The aim is to find, among 10 films that contain bismuth, one with an ionisation energy of 5.388 eV, within 0.090 eV. Candidates are calculated one by one with PBEsol in VASP 6.6.1. The crystal structures were relaxed beforehand with PBE.

From earlier calculations, the candidates have the following band gaps:

| candidate | crystal structure | film | band gap (eV) |
|---|---|---|---|
| YBiO3(11-20) | P3m1 | 7.5 Å | 2.7 |
| BiSbTe2S(010) | C2/m | 8.4 Å | 0.9 |
| AlBiO3(11-20) | R3c | 8.1 Å | 2.8 |
| NaBiO2(001) | C2/c | 7.2 Å | 1.3 |
| BaLiBi(10-10) | P-62m | 14.5 Å | 0.4 |
| Bi2TeO2(101) | I4/mmm | 11.5 Å | 0.5 |
| Ge2BiSbTe5(010) | Cm | 12.3 Å | 0.7 |
| Li2NbBiO6(11-20) | R-3 | 10.5 Å | 0.8 |
| Ga2BiSb(110) | I-42d | 8.9 Å | 0.3 |
| LaAl2BiO6(100) | I-42m | 10.7 Å | 2.5 |

The choice draws on earlier results for films that contain bismuth: there, a larger band gap usually comes with a higher ionisation energy.

The first candidate is NaBiO2(001), with an ionisation energy of 4.433 eV. A larger band gap should raise the result, so YBiO3(11-20) (2.7 eV) follows and gives 4.438 eV. This is too low, so the next candidate has a larger band gap: AlBiO3(11-20), at 2.8 eV. It gives 5.351 eV. The search ends here. This crystal meets the target of 5.388 eV.